# Tuning the electron affinity of Si3Sn (R3m) through the thickness of a hydrogen-capped film with (11-20) faces

At which thickness of a hydrogen-capped film with (11-20) faces does the electron affinity of Si3Sn (R3m) reach 3.20 eV, within 0.01 eV? We answer this with a series of HSEsol calculations in the unnamed code. Before these calculations, the structures had been relaxed with PBE. Only the settings 6.1, 8.1, 10.2 and 12.2 Å were available for the calculations, and any answer must be drawn from them.

The first run, at 10.2 Å, gives 3.42 eV. This is too high, and a single run does not show which way to go, so a second run is made at 8.1 Å. It gives 3.34 eV. Since the last change was in the right direction but too small, we go further to 6.1 Å and obtain 3.20 eV. The value is therefore acceptable, and the search concludes after three runs in total.

Taken together, the runs form the sequence shown in the table below, from first to last.

```
thickness (Å),electron affinity (eV)
10.2,3.42
8.1,3.34
6.1,3.20
```